The task is to find, among 14 gadolinium-doped crystals, one with a change in volume per atom of 2.8 % ± 0.2 %. The candidates are calculated one after another with PBEsol in the unnamed code. Earlier calculations give the following values of distance to the site's neighbours for the candidates.

| candidate | crystal structure | defect | mean distance to neighbours (Å) |
|---|---|---|---|
| HfN | rock salt | Gd-doped, cell of 32 atoms | 2.336 |
| CaF2 | fluorite | Gd-doped, cell of 24 atoms | 2.379 |
| WSi2 | I4/mmm | Gd-doped, cell of 27 atoms | 2.717 |
| Ta | bcc | Gd-doped, cell of 32 atoms | 2.921 |
| TiN | rock salt | Gd-doped, cell of 32 atoms | 2.240 |
| HfO2 | P4_2/nmc | Gd-doped, cell of 24 atoms | 2.290 |
| Bi2SeO2 | I4/mmm | Gd-doped, cell of 25 atoms | 2.295 |
| W | bcc | Gd-doped, cell of 32 atoms | 2.797 |
| SrTiO3 | cubic perovskite | Gd-doped, cell of 40 atoms | 2.096 |
| BaTiO3 | Amm2 | Gd-doped, cell of 40 atoms | 2.197 |
| LiNbO3 | R3c | Gd-doped, cell of 40 atoms | 2.191 |
| MoN | P6_3/mmc | Gd-doped, cell of 32 atoms | 2.312 |
| Rh | fcc | Gd-doped, cell of 27 atoms | 2.730 |
| PbTe | rock salt | Gd-doped, cell of 32 atoms | 3.139 |

For gadolinium-doped crystals, earlier results suggest that a larger distance to the site's neighbours usually comes with a smaller change in volume per atom, so the choice follows that trend.

The first candidate is Gd-doped SrTiO3. Its change in volume per atom comes out as 4.2 %. This is too high, so a crystal with a larger distance to the site's neighbours is taken next: Gd-doped CaF2, with 2.379 Å. It gives 2.8 %. The search ends here after two runs: this crystal meets the target.